A crystal with a volume per atom of 31.290 Å³, within 0.400 Å³, was sought among 10 crystals of three elements. The volume per atom was calculated for one candidate after another with sX-LDA in VASP.

The following table lists the mean atomic mass of each candidate, as already known:

```
candidate,mean atomic mass (u)
MnNiF6 (R-3),28.45
ZrPt2S6 (P-31m),74.86
In2TeSe (P3m1),109.05
ZnSnSb2 (I-42d),106.90
InSiTe3 (P-31m),105.14
LiMgSb (half-Heusler),51.00
La3GaO (Pm-3m),100.49
Al2TeSe (P3m1),65.13
Al2SbAs (P-6m2),62.66
Ga2TeSe (P3m1),86.50
```

The candidates were chosen with the help of earlier results for crystals of three elements, in which a higher mean atomic mass mostly goes together with a larger volume per atom. The first candidate taken was MnNiF6, and its volume per atom came out as 10.963 Å³. To bring the result up, In2TeSe was taken next, as its mean atomic mass of 109.05 u is higher. It gave 31.560 Å³. This agrees with the target of 31.290 Å³ within the tolerance, and the search was concluded with this crystal. In total, two runs were made.